## How to find the pressure that gives InNi2 (P6_3/mmc) a wanted volume per atom

Here we search for the pressure that gives InNi2 (P6_3/mmc) a volume per atom of 13.28 Å³, with a tolerance of 0.03 Å³, by running PET-OMAD-S calculations in UPET. Runs are available at 0, 2, 4, 6 and 8 GPa and at no other settings.

Our starting point is 4 GPa, which gives 13.13 Å³. The result is too low, and pressure lowers the volume per atom. Following that, we choose 2 GPa for the next run and obtain 13.29 Å³. This result is close enough to the target, so the search stops after two runs.